Calculations with PBEsol in VASP determine at which strain along [0001] under uniaxial stress the mean nearest-neighbour distance of Sc3In2N5 (R-3m) reaches 2.2420 Å within 0.0007 Å. The accessible settings are limited to -3.6, -2.4, -1.2 and 0 %.

The calculation at 0 % comes first and gives 2.2551 Å. The value so far is too high. Since stretching a crystal usually moves its atoms apart, the next setting is -1.2 %, which gives 2.2503 Å. A straight line through the last two runs reaches the target at about -3.3 %. The nearest available setting, -3.6 %, gives 2.2418 Å. This meets the target within tolerance, which ends the search.

The following table collects all runs from the preceding description, in the order in which they were made.

```
strain (%)  mean nearest-neighbour distance (Å)
0                                        2.2551
-1.2                                     2.2503
-3.6                                     2.2418
```